Among 9 crystals that contain phosphorus, we look for one with a minimum direct gap of 0.666 eV, to within 0.050 eV. Each candidate is calculated in turn with PBEsol, using GPAW 26.7.0 with local orbitals. The structures used here were not relaxed with the same method. They had been relaxed earlier with r2SCAN.

The following table shows the mean atomic mass, which is known for every candidate.

\begin{tabular}{lrr}
\hline
candidate & structure & mean atomic mass (u) \\
\hline
Ga2InAsP2 & I-4m2 & 65.2 \\
BP & zinc blende & 20.9 \\
Al4Sb3P & Pmm2 & 63.0 \\
CuP2 & P2\_1/c & 41.8 \\
NaBeP & P6\_3/mmc & 21.0 \\
CdGeP2 & I-42d & 61.7 \\
MgGeP2 & I-42d & 39.7 \\
In4AsP3 & Cm & 78.4 \\
Sc2In2P3F3 & C2 & 46.9 \\
\hline
\end{tabular}

Among crystals that contain phosphorus, a higher mean atomic mass has mostly gone with a smaller minimum direct gap in earlier results. We use this to decide which candidate to try. Our first choice is CuP2. The result is 0.797 eV. Too high. The next candidate, CdGeP2, has a higher mean atomic mass of 61.7 u and gives 0.772 eV. The result exceeds the target. Next comes Al4Sb3P, with a higher mean atomic mass of 63.0 u, and it gives 0.631 eV. With this crystal the target of 0.666 eV is met, and the search ends after three runs.